The task is to find the pressure that brings the lattice parameter c of Nb2PbBi2O9 (I4/mmm) to 22.76 Å. A deviation of up to 0.10 Å is accepted. We use PBE+D3(BJ) in VASP. The available settings are 0, 4, 8 and 16 GPa. No others can be used.

We start at 4 GPa. The result is 24.11 Å. The current result is too high. Because pressure usually shortens the lattice parameters, the search turned to 8 GPa, which gave 23.60 Å. The last two runs define a straight line. It meets the target near 14.6 GPa. The nearest setting we can use is 16 GPa, which gives 22.77 Å. This matches the target within the tolerance, so the search ends after three runs.